Aim of this experiment: find, among 11 crystals that contain bismuth, one with a Debye temperature of 224.17 K (tolerance 10.00 K). Method: LDA in CP2K 2026.2, one candidate after the other. We begin from values obtained in earlier calculations. The volume per atom of each candidate is shown below.

| candidate | volume per atom (Å³) |
|---|---|
| BiSe (P2_1/c) | 29.093 |
| ScAlBi2O6 (P-6m2) | 13.422 |
| GaBi (zinc blende) | 30.593 |
| BiPTe2S (R3m) | 25.991 |
| YBi (rock salt) | 29.241 |
| Ga2InBiO6 (P-3m1) | 12.269 |
| Ca2BiCl (P3m1) | 32.796 |
| KBiO3 (cubic perovskite) | 14.835 |
| Al2GaBiAs2 (P3m1) | 24.962 |
| LaBi (rock salt) | 34.519 |
| Bi3Sb (Pm) | 33.069 |

For crystals that contain bismuth, earlier results indicate that the Debye temperature is mostly lower when the volume per atom is larger. The next candidate is chosen with this in mind. We begin with Ca2BiCl. Result: 163.70 K. Since we are below the target, we move to a smaller volume per atom. BiSe, at 29.093 Å³, gives 137.77 K. BiSe does not follow the rule of thumb: its result lies further from the target. This shows that the volume per atom is not all that matters. The search continues. Since we are below the target, we move to a smaller volume per atom. BiPTe2S, at 25.991 Å³, gives 217.56 K. The search is complete: this is the crystal we were after, found after three runs.